We seek the share of N replaced by As at which GaAlN2 (P3m1) attains a lattice parameter a of 3.8487 Å to within 0.0400 Å, determining it through PBEsol calculations in VASP. Calculations are available only at 0, 33.3, 50, 83.3 and 100 %, so the answer has to be drawn from these settings.

The first run, at 100 %, gives 4.0003 Å. A value that is too high at the very end of the range leaves only the settings on one side to be tried, and the search accordingly moved to 50 %, where the result was 3.5589 Å. Linear estimation from the two most recent results places the target near 83 %. The closest setting on offer is 83.3 %, where the result is 3.8411 Å. This value is within the tolerance of the target, so no further runs were needed, and the search was complete after three runs.